### A prescribed mean nearest-neighbour distance for GeSb2Te4 (R3m) and the biaxial strain in the (0001) plane required to reach it

For GeSb2Te4 (R3m), the biaxial strain in the (0001) plane is sought at which the mean nearest-neighbour distance amounts to 3.006 Å, with a tolerance of 0.002 Å. Calculations with rev-vdW-DF2 in VASP serve to find it. The settings open to calculation are restricted to -2, -1, 0, +1 and +2 %.

At 0 %, the first run yields 2.987 Å. Because the current result is too low and stretching a crystal usually moves its atoms apart, the search proceeds to +2 %. The value found there is 3.007 Å. The deviation from the target of 3.006 Å is within the tolerance, so the search stops here, after two runs in all. The setting at which exactly 3.006 Å would be reached is estimated by interpolation between the runs as about +1.90 %.